Question: at which pressure does the mean nearest-neighbour distance of NaLi2TiCuSe4 (P-42m) reach 2.4763 Å, within 0.0030 Å? Calculations with PBE in VASP answer it. Only the settings 0, 1, 2 and 4 GPa are available for runs.

Starting at 0 GPa, the result is 2.5125 Å. The result so far is too high. As pressure usually brings the atoms closer together, the search moves to 1 GPa, which yields 2.4936 Å. A straight line through the last two runs reaches the target at about 1.9 GPa. The nearest available setting is 2 GPa, which gives 2.4773 Å. The result is close enough to 2.4763 Å, and the search is complete after three runs.